# A search over the biaxial strain in the (001) plane for a given minimum direct gap of Hf3TiO8 (Immm)

Task: find the biaxial strain in the (001) plane that gave Hf3TiO8 (Immm) a minimum direct gap of 2.53 eV, to within 0.01 eV. The calculations were done with PBEsol in GPAW. Runs could be carried out only at 0, +0.75, +1.5 and +2.25 %, so the search was restricted to these settings.

We began at 0 % and obtained 2.63 eV.

With the first run at the end of the available range and its result too high, every remaining candidate lay on one side. We took +1.5 % next and obtained 2.53 eV.

With the result inside the tolerance around the target of 2.53 eV, the search finished after two runs.